Matching a wanted formation energy within a set of crystals of space group C2/m

Among 13 crystals of space group C2/m, one with a formation energy of -2.6182 eV/atom, within 0.1000 eV/atom, is sought. Calculations with PBEsol in Quantum ESPRESSO are run one candidate at a time.

The following table lists the candidates with their mean atomic mass, known beforehand.

| candidate | mean atomic mass (u) |
|---|---|
| Ti2Nb3N5 | 44.45 |
| Ge6TeSe5 | 79.85 |
| LiZr2SbO6 | 40.71 |
| LiFeO2 | 23.70 |
| BaCO3 | 39.47 |
| Mg5ZnO6 | 23.57 |
| Sc2SiGeO7 | 27.51 |
| Ni2CuRu2 | 76.61 |
| HfGe3O8 | 43.70 |
| LiVS2 | 30.50 |
| Ti5Cr2N7 | 31.53 |
| Zr2TiSiO8 | 32.20 |
| Co3RuSi8 | 41.88 |

For crystals of space group C2/m, earlier results link the mean atomic mass and the formation energy. A higher mean atomic mass mostly means a higher formation energy. The choice of candidates follows this rule.

The first candidate is Zr2TiSiO8. Its formation energy comes out at -3.1049 eV/atom.

The value falls short of the target. LiZr2SbO6, whose mean atomic mass is higher at 40.71 u, is calculated next. It gives -2.5882 eV/atom.

LiZr2SbO6 gives -2.5882 eV/atom and meets the target. The search took two runs.